### Finding the pressure at which LaLuAl2O6 (P-3m1) has the wanted minimum direct gap

The question for LaLuAl2O6 (P-3m1) is at which pressure its minimum direct gap reaches 5.735 eV, within 0.030 eV. We answer it with HSE06 calculations in VASP 6.6.1. The available settings are 0, 5, 10, 15 and 20 GPa, and any answer must come from this list.

The first run, at 5 GPa, gives 5.570 eV. The result falls short of the target, but one run alone cannot show which way to move. We therefore ran 15 GPa, which gives 5.873 eV. A linear estimate from the two most recent runs gives about 10.4 GPa. The nearest available setting is 10 GPa, which yields 5.728 eV. That meets the target of 5.735 eV within the tolerance, which ends the search after three runs.